Using PBE in VASP 6.6.1, I calculate the maximum atomic spin moment of 12 crystals that contain chromium one at a time until one reaches 3.45 μB within 0.10 μB. From earlier calculations I already have the volume per atom for every candidate:

<table>
<tr><th>candidate</th><th>structure</th><th>volume per atom (Å³)</th></tr>
<tr><td>YCrB2</td><td>P6_3/mmc</td><td>13.23</td></tr>
<tr><td>Ti2Cr3Si</td><td>P6_3/mmc</td><td>13.38</td></tr>
<tr><td>ZrCr2N3</td><td>Immm</td><td>10.11</td></tr>
<tr><td>V3CrSi3</td><td>C2/m</td><td>13.34</td></tr>
<tr><td>Ti4Cr2AlSn4</td><td>Immm</td><td>18.65</td></tr>
<tr><td>V3Cr2C</td><td>P4_132</td><td>11.62</td></tr>
<tr><td>Cr3Co3B</td><td>Fd-3m</td><td>10.52</td></tr>
<tr><td>Ta2CrN3</td><td>P-6</td><td>10.80</td></tr>
<tr><td>SrCrGa3</td><td>P2_1/m</td><td>21.48</td></tr>
<tr><td>HfCr2Pd9</td><td>I4/mmm</td><td>15.43</td></tr>
<tr><td>Cr10FeSb6</td><td>P-31m</td><td>17.45</td></tr>
<tr><td>Zr2Nb2Mn3Cr5</td><td>P6_3/mmc</td><td>14.34</td></tr>
</table>

The choice follows what earlier results show for crystals that contain chromium, namely that the maximum atomic spin moment tends to rise with the volume per atom.

1. I start with ZrCr2N3, which gives 2.56 μB.
2. Below the target. A crystal with a larger volume per atom comes next, V3Cr2C with 11.62 Å³, giving 0.00 μB.
3. The rule of thumb fails for V3Cr2C: its result is further from the target. So the volume per atom does not settle it, and I keep searching. To raise the result, we choose a crystal with a larger volume per atom, Ti4Cr2AlSn4 at 18.65 Å³, which gives 2.57 μB.
4. A linear estimate from the last two results gives a volume per atom of roughly 21.06 Å³. The closest remaining candidate is SrCrGa3 (21.48 Å³), which yields 3.38 μB.

This crystal meets the target, and I end the search.